Calculations with r2SCAN in GPAW, one candidate at a time, look for a minimum direct gap of 4.5 eV within 0.1 eV among 16 crystals of space group R3. The structures used had been relaxed with PBEsol. Each candidate with its mean atomic mass, known beforehand:

```
candidate  mean atomic mass (u)
MgTiSb2S6                  50.8
BaZrFe2O6                  43.6
YGa2InO6                   43.9
HfZn2SiO6                  43.3
HfZn2SnO6                  52.4
Li2MoSnO6                  32.5
Na2BiSbO6                  47.3
Li7NbO6                    17.0
HfZn2GeO6                  47.8
ScAlIn2O6                  39.8
NaLiNb2O6                  31.2
ScAl2GaO6                  26.5
ScGa2InO6                  39.5
AlGa3O6                    33.2
LuGa2InO6                  52.5
BaHfFe2O6                  52.4
```

Earlier results for crystals of space group R3 show that a higher mean atomic mass mostly goes with a smaller minimum direct gap. This guides the choice of candidates.

First candidate: HfZn2SnO6, 3.4 eV. Since the result falls short, the next pick has a lower mean atomic mass: HfZn2SiO6 at 43.3 u, yielding 4.2 eV. By a straight line through the last two results, the target lies near a mean atomic mass of 39.9 u. ScAlIn2O6, at 39.8 u, comes nearest and gives 3.2 eV. Against the rule of thumb, the result for ScAlIn2O6 moved away from the target. Mean atomic mass alone does not decide it. Search continues. Since the target is undershot, the next candidate is NaLiNb2O6, whose mean atomic mass is lower at 31.2 u, and it returns 4.5 eV. Close enough to 4.5 eV, so this is the crystal sought.